The search looked for an elastic constant C11 of 72.14 GPa, within 9.00 GPa, among 11 crystals of three elements. Each candidate was calculated in turn in UPET at the PET-OMAD-S level.

Values of mean nearest-neighbour distance from earlier calculations were available for all candidates and are given below.

```
candidate     structure  mean nearest-neighbour distance (Å)
MgHgSe2             R3m                                 2.60
GaCu3N            Pm-3m                                 2.12
TaSi7C8            P3m1                                 1.90
NaAsSe2             R3m                                 2.78
Si14GeC           P-42m                                 2.22
MoGeO4            I-4m2                                 1.95
TiPdGe     half-Heusler                                 2.55
HfTiN2              R3m                                 2.01
TiTa2N           P4/nmm                                 2.21
RuWSi      half-Heusler                                 2.50
ScAlCu2         Heusler                                 2.65
```

The choice of candidates followed earlier results for crystals of three elements, in which a larger mean nearest-neighbour distance mostly came with a lower elastic constant C11.

RuWSi was calculated first. Its elastic constant C11 was 295.55 GPa. Since the value exceeded the target, the next candidate was ScAlCu2, with a larger mean nearest-neighbour distance of 2.65 Å. Its result was 142.03 GPa. The straight line through the last two points reached the target at a mean nearest-neighbour distance near 2.72 Å. The next candidate was therefore NaAsSe2, whose mean nearest-neighbour distance is 2.78 Å. It gave 77.27 GPa. This was the crystal sought, and the search ended after three runs.